We search 10 bromine-doped crystals that contain germanium for a change in volume per atom of 2.1 %, within 0.2 %. Each candidate needs its own calculation. These use r2SCAN in the unnamed plane-wave code.

For each candidate, the distance to the site's neighbours is already known from previous calculations. The table collects them.

```
candidate,crystal structure,defect,mean distance to neighbours (Å)
GeNi2O4,spinel,"Br-doped, cell of 28 atoms",2.37
Ag2GeS3,Cmc2_1,"Br-doped, cell of 48 atoms",2.53
Ge,diamond,"Br-doped, cell of 54 atoms",2.78
Ag2HgGeTe3S,Cm,"Br-doped, cell of 32 atoms",2.77
HfGeSe,P4/nmm,"Br-doped, cell of 48 atoms",2.91
GeO2,P4_12_12,"Br-doped, cell of 24 atoms",2.66
Cu2GeS3,Imm2,"Br-doped, cell of 30 atoms",2.71
CdCu2GeS4,Pmn2_1,"Br-doped, cell of 32 atoms",2.66
GeSnSb2Te5,Cm,"Br-doped, cell of 36 atoms",3.17
GeSnSeS3,C2/m,"Br-doped, cell of 24 atoms",2.88
```

The choice is guided by earlier results for bromine-doped crystals that contain germanium. In those, the distance to the site's neighbours and the change in volume per atom mostly move in opposite directions. A larger distance to the site's neighbours therefore points to a smaller change in volume per atom.

First comes Br-doped GeSnSeS3. The calculated change in volume per atom is 1.8 %. The result is below the target. The next candidate should have a smaller distance to the site's neighbours. We take Br-doped Ge, whose distance to the site's neighbours is 2.78 Å. It gives 2.1 %. This is the crystal we were looking for. The search stops here.